### Screening crystals of space group I-4m2 for a target bulk modulus

The question is which of 11 crystals of space group I-4m2 has a bulk modulus of 149 GPa, within 5 GPa. I calculate the bulk modulus with PET-OMAD-S in UPET 0.3.1, one candidate at a time. We already have the mean nearest-neighbour distance for every candidate from earlier calculations. They are:

| candidate | mean nearest-neighbour distance (Å) |
|---|---|
| AlB2SbP2 | 2.123 |
| AlIn2As2P | 2.511 |
| AlIn2Sb2P | 2.623 |
| B3PN2 | 1.662 |
| TiNiRuSi2 | 2.398 |
| SiGe9 | 2.439 |
| Ge5Sn | 2.500 |
| AlIn2Bi2P | 2.668 |
| YAl2In2N5 | 2.031 |
| Al2Ga2InAs5 | 2.478 |
| AlIn2P3 | 2.461 |

For crystals of space group I-4m2, earlier results show the bulk modulus mostly falling as the mean nearest-neighbour distance rises. I use this to pick the next candidate.

For Al2Ga2InAs5, the first candidate, the bulk modulus comes out at 63 GPa. That is too low, so I take a crystal with a smaller mean nearest-neighbour distance next: AlB2SbP2, whose mean nearest-neighbour distance is 2.123 Å. It gives 107 GPa. The value is too low. Next is YAl2In2N5, with a smaller mean nearest-neighbour distance of 2.031 Å, and it gives 149 GPa. This meets the target 149 GPa within the tolerance, and the search ends with this crystal.